Among 14 films that contain antimony, we look for one with an ionisation energy of 5.311 eV, within 0.040 eV. Each candidate is calculated in turn with HSE06 in VASP. The geometries come from an earlier relaxation with PBE. Earlier calculations give the band gap of each candidate:

```
candidate           crystal structure                    film  band gap (eV)
Al2InSb2As(11-20)                P3m1                   4.4 Å          2.134
PbSbBrO2(100)                    I4mm                   5.9 Å          1.875
Al2SbP(110)                         –  8 Å, Sb at the surface          0.764
Mg2Sn2SbAs3(11-20)                  –  9 Å, Sb at the surface          0.928
Li3LaSbP(11-20)                  P3m1                   8.9 Å          1.338
ZnSnSb2(110)                    I-42d                   9.0 Å          0.596
GaInSbAs(11-20)                  P3m1                   6.6 Å          1.312
In6BiSb3As2(11-20)                  –  7 Å, As at the surface          0.800
Al5B5Sb2As8(11-20)                  –  9 Å, Sb at the surface          1.027
In2SbP(11-20)                    P3m1                   8.9 Å          1.551
GaSb(10-10)                  wurtzite                  15.2 Å          1.039
AlGa2Sb2As(010)                  Imm2                   8.6 Å          1.395
Al4SbAsP2(010)                     Cm                   8.1 Å          1.791
Ga2SbP(100)                    Pmn2_1                   8.3 Å          1.894
```

Within films that contain antimony, earlier results link a larger band gap to a higher ionisation energy in most cases. This points the search to the next candidate.

We begin with In6BiSb3As2(11-20). Its ionisation energy comes out as 5.013 eV. Since the value falls short of the target, GaSb(10-10) follows, with a larger band gap of 1.039 eV. It yields 4.820 eV. The calculation for GaSb(10-10) moved away from the target. The band gap is therefore not the only guide, but the search goes on. To raise the result, we choose In2SbP(11-20), whose band gap of 1.551 eV is larger. The calculation gives 5.294 eV. With a value this close to the target of 5.311 eV, this crystal is the answer, found after three runs.